This section searches 10 crystals that contain silicon for one whose minimum direct gap is 1.966 eV, within 0.200 eV. Each candidate is calculated in turn with r2SCAN0 in VASP 6.6.1. Before these calculations, the structures were relaxed with r2SCAN. The following table lists the candidates and their mean atomic masses, which are already known.

<table>
<tr><th>candidate</th><th>structure</th><th>mean atomic mass (u)</th></tr>
<tr><td>SiO2</td><td>Pccn</td><td>20.03</td></tr>
<tr><td>Ag2HgSiTe4</td><td>I-42m</td><td>119.35</td></tr>
<tr><td>Hf2SiN4</td><td>spinel</td><td>63.01</td></tr>
<tr><td>Si7Sn</td><td>I-42m</td><td>39.41</td></tr>
<tr><td>Cu2HgSiTe4</td><td>I-42m</td><td>108.27</td></tr>
<tr><td>SiGeO4</td><td>I4_1md</td><td>27.45</td></tr>
<tr><td>Si11Ge5</td><td>Pm</td><td>42.01</td></tr>
<tr><td>Si7C</td><td>I-42m</td><td>26.08</td></tr>
<tr><td>SiC</td><td>wurtzite</td><td>20.05</td></tr>
<tr><td>Au2HgSiTe4</td><td>I-42m</td><td>141.63</td></tr>
</table>

Since earlier results for crystals that contain silicon show that those with a higher mean atomic mass mostly have a smaller minimum direct gap, the mean atomic mass of each candidate offered a guide to where its minimum direct gap would lie.

Cu2HgSiTe4 is calculated first. Its minimum direct gap is 1.605 eV. The result lies below the target. The next candidate therefore has a lower mean atomic mass: Hf2SiN4, at 63.01 u, which gives 1.014 eV. Against the rule of thumb, Hf2SiN4 took the result further from the target. The mean atomic mass is therefore not all that matters, and the search proceeds. With the value too low, a candidate with a lower mean atomic mass follows. Si11Ge5, whose mean atomic mass is 42.01 u, gives 1.738 eV. The last two results, joined by a straight line, point to a mean atomic mass of about 35.40 u. Running Si7Sn (39.41 u), the nearest remaining, gives 1.893 eV. The crystal therefore meets the condition, and no further candidates need to be checked.